For Al2GaInN4 (P-42m), find the pressure that gives a band gap of 3.24 eV, to within 0.01 eV. You compute each setting with HSE06 in VASP 6.6.1. You start from structures that were already relaxed with PBE. For this task, you pick your runs from 0, 2.5, 5 and 7.5 GPa and from nothing else.

You start at 0 GPa and obtain 2.97 eV. The first value is too low, and the setting behind it already lies at the edge of the range. The remaining candidates all lie on one side, and 2.5 GPa comes next. It yields 3.06 eV. From a linear estimate, the target lies at about 7.5 GPa. You run the nearest setting, 7.5 GPa, which gives 3.24 eV. That meets the target within the tolerance. The search ends here, after three runs.